The aim is to find the pressure at which KLiSe (P4/nmm) has a lattice parameter c of 7.002 Å, within 0.010 Å. The lattice parameter c is calculated with PET-OMat-S+D3(BJ) in UPET. For this search, runs are limited to 0, 1.5, 3 and 4.5 GPa.

Run 1 is made at 3 GPa. Result: 6.904 Å. With the result too low, the search turns to the side indicated by physics: pressure usually shortens the lattice parameters. Accordingly, 0 GPa is run next and returns 7.120 Å.

A straight line through the last two runs reaches the target at about 1.6 GPa. The nearest available setting is 1.5 GPa, which gives 7.000 Å. That lies within the tolerance, so no further run is needed. Total: three runs.